Candidates: 9 crystals that contain indium. Target Young's modulus: 74.7 GPa, within 5.0 GPa. Method: PBEsol in SIESTA 5.4.2, one candidate at a time. The formation energy of every candidate is known from earlier calculations. It is listed below.

| candidate | structure | formation energy (eV/atom) |
|---|---|---|
| AgInTe2 | P4/mmm | -0.11 |
| KInSn | half-Heusler | -0.12 |
| AlIn2Sb3 | P-3m1 | 0.00 |
| InCuSn2 | P4/mmm | 0.22 |
| ScInO3 | R3m | -2.64 |
| GaInP2 | P3m1 | -0.25 |
| ZnInCdCuS4 | I-4 | -0.63 |
| Sc2In3N5 | R-3m | -0.95 |
| GaInS2 | P4/mmm | -0.50 |

Among crystals that contain indium, a higher formation energy mostly goes with a lower Young's modulus. Earlier results show this. The choice of candidate follows it. The search starts with AgInTe2. The result is 69.4 GPa. Too low. KInSn, with a lower formation energy of -0.12 eV/atom, comes next. It yields 37.1 GPa. The result for KInSn moved away from the target. This goes against the rule of thumb. The formation energy alone does not decide the outcome. Since the value is too low, the next candidate should have a lower formation energy. We take GaInS2 (-0.50 eV/atom) and find 73.5 GPa. This crystal meets the target of 74.7 GPa. The search stops.